Problem: which of 13 films that contain arsenic has an electron affinity of 3.3 eV, within 0.1 eV? I calculate the electron affinity with r2SCAN in GPAW 26.7.0, one candidate at a time. Earlier calculations give the band gap of each candidate, as listed below.

```
candidate          crystal structure    film  band gap (eV)
Al2B3As5(100)                     C2  16.5 Å            1.1
Al3Sb2As(010)                   Imm2  12.7 Å            1.0
Al2GaSb2As(100)                 Imm2  10.7 Å            1.0
GaB2As3(100)                    Imm2   5.4 Å            0.2
CdGeAs2(110)                   I-42d   4.2 Å            1.1
AlGa2Sb2As(11-20)               P3m1   4.2 Å            1.7
ZnSnAsP(010)                      Cc  12.2 Å            0.8
CuSiAsS(11-20)                   R3m   7.5 Å            0.7
In3SbAsP(010)                   Imm2   4.4 Å            1.3
GaAlAs2(11-20)                   R3m   6.0 Å            0.6
Tl3AsSe2S(010)                    Cm  14.4 Å            1.3
MgCdAsCl(11-20)                 P3m1   6.6 Å            1.0
PbSbAsO6(11-20)                 P312   5.2 Å            3.6
```

Earlier results for films that contain arsenic show that those with a larger band gap mostly have a smaller electron affinity. I use this to choose the next candidate. For In3SbAsP(010), my first candidate, I obtain 3.7 eV. The value is too high, so the next candidate is AlGa2Sb2As(11-20), with a larger band gap of 1.7 eV. It yields 3.7 eV. Too high. I move to a larger band gap and choose PbSbAsO6(11-20) (3.6 eV), which gives 3.3 eV. This is the crystal I was looking for, found after three runs.